At what share of Zr replaced by Hf does the lattice parameter a of ZrN (NiAs type) come to 3.182 Å, within 0.001 Å? I answered this with PET-OMat-S calculations in UPET. The calculations were limited to the settings 0, 5.56, 12.5 and 25 %. Any answer therefore refers to one of these values rather than to a point in between.

The first run, at 0 %, gives 3.191 Å. The first run used the setting at one end of the available range, and the value it gave was too high. This meant that only the settings on one side of it were left to try, so the next run used 12.5 %, which gave 3.187 Å. A straight line through the last two runs reaches the target at about 28.1 %. The nearest available setting is 25 %, which gives 3.182 Å. The result is within the tolerance of the target, so the search finished after three runs.